The question is which of 14 crystals that contain molybdenum has a mean nearest-neighbour distance within 0.0070 Å of 2.5004 Å. PBE+D3(BJ) calculations in VASP 6.6.1 are done for one candidate at a time.

The following table gives the known mean atomic mass of every candidate.

```
candidate,mean atomic mass (u)
NbW2MoS8 (P-6m2),68
MoSeS (Pm),69
W2Mo2Se7S (Pm),95
Mo2PTe2 (R-3m),96
W3MoS8 (Pmm2),75
Zr2WMoS8 (P3m1),60
CdMoTeO6 (P-42_1m),48
TiVMo2S8 (P-6m2),46
TaMoTe2S2 (P3m1),99
NbWMoS6 (Cm),63
Ti2WMoS8 (Pmm2),53
WMoSe2S2 (Pm),84
MoSeS (P-3m1),69
V2WMoS8 (P-6m2),53
```

For crystals that contain molybdenum, earlier results indicate that the mean nearest-neighbour distance is mostly larger when the mean atomic mass is higher. This rule guided the next choice.

For the first candidate, MoSeS (Pm), the result is 2.4395 Å. The value is below the target, and W3MoS8, with a higher mean atomic mass of 75 u, is tried next. It gives 2.4044 Å. This result for W3MoS8 does not follow the rule of thumb, as it is further from the target. Other factors besides mean atomic mass must matter. Because the result is too low, WMoSe2S2 is calculated next, as its mean atomic mass of 84 u is higher. It gives 2.4437 Å. A straight line through the last two results puts the target at a mean atomic mass of about 97 u. Of the crystals left, Mo2PTe2 comes nearest, at 96 u, and gives 2.5673 Å. A straight line through the last two results puts the target at a mean atomic mass of about 90 u. Of the candidates left, W2Mo2Se7S comes nearest, with 95 u, and it gives 2.4988 Å. The search ends here, as this crystal fits the target. In total, five runs were made.